### Finding the strain along [1-100] under uniaxial stress that gives CdSnS3 (R3m) a chosen volume per atom

The volume per atom of CdSnS3 (R3m) is to be brought to 21.66 Å³, within 0.01 Å³, by varying the strain along [1-100] under uniaxial stress. Each run is a PBE+D3(BJ) calculation in GPAW 26.7.0. The accessible settings are limited to -3, -1.5, 0, +1.5 and +3 %.

A first run at 0 % yields 21.58 Å³. +3 % is chosen next, because the value is too low and stretching a crystal usually gives it more volume. It gives 21.78 Å³.

Drawing a straight line through the last two results puts the target near +1.2 %. The run at +1.5 %, the nearest setting, gives 21.66 Å³. That is within the tolerance. The search stops here, after three runs.

All runs described above, in the order they were made:

```json
[
  {"strain (%)": 0, "volume per atom (Å³)": 21.58},
  {"strain (%)": 3, "volume per atom (Å³)": 21.78},
  {"strain (%)": 1.5, "volume per atom (Å³)": 21.66}
]
```